Which of the crystals of space group P-4m2 has the required minimum direct gap?

We are given 10 crystals of space group P-4m2 and wish to find one whose minimum direct gap lies within 0.1 eV of 1.1 eV. The minimum direct gap is computed for a single candidate at a time, with PBE0 in VASP. Before these calculations were made, each structure was relaxed using r2SCAN. The known mean atomic masses of the candidates are these.

```json
[
  {"candidate": "ZrHf3O8", "mean atomic mass (u)": 62.9},
  {"candidate": "Hf3TiO8", "mean atomic mass (u)": 59.3},
  {"candidate": "GaIn5Sb6", "mean atomic mass (u)": 114.5},
  {"candidate": "GaIn5P6", "mean atomic mass (u)": 69.1},
  {"candidate": "Ga2AsP", "mean atomic mass (u)": 61.3},
  {"candidate": "ZrTiCo2As2", "mean atomic mass (u)": 67.8},
  {"candidate": "GaIn5N6", "mean atomic mass (u)": 60.7},
  {"candidate": "Ga2SbAs", "mean atomic mass (u)": 84.0},
  {"candidate": "In2SbAs", "mean atomic mass (u)": 106.6},
  {"candidate": "GaIn5As6", "mean atomic mass (u)": 91.1}
]
```

For crystals of space group P-4m2, earlier results indicate that the minimum direct gap is mostly smaller where the mean atomic mass is higher. We let this steer the search. For the first candidate, GaIn5Sb6, we obtain a minimum direct gap of 0.9 eV. Too low, so a lower mean atomic mass is wanted. We take In2SbAs (106.6 u), which yields 0.4 eV. The result for In2SbAs moved away from the target, against the rule of thumb, so the mean atomic mass is not all that counts. The search goes on. Since the value is too low, we choose Ga2SbAs, with a lower mean atomic mass of 84.0 u, and obtain 1.3 eV. A straight line through the last two results puts the target at a mean atomic mass of about 89.0 u. Of the candidates left, GaIn5As6 (91.1 u) comes nearest, and it gives 1.1 eV. With this result we have found the crystal sought, and the search ends.